The task: find the strain along [0001] under uniaxial stress that gives TaCr3Si4 (R3) a volume per atom of 13.508 Å³, within 0.009 Å³. We use revPBE in SIESTA. The available runs use 0, +1, +2 and +3 %, and nothing lies in between.

The first run, at 0 %, gives 13.327 Å³. At this point the value is too low. The next run uses +1 %, because stretching a crystal usually gives it more volume, and it gives 13.385 Å³. From a straight line through the last two points, the target lies at about +3.1 %. The nearest setting, +3 %, gives 13.509 Å³. The search ends here, since the result matches 13.508 Å³ within the tolerance.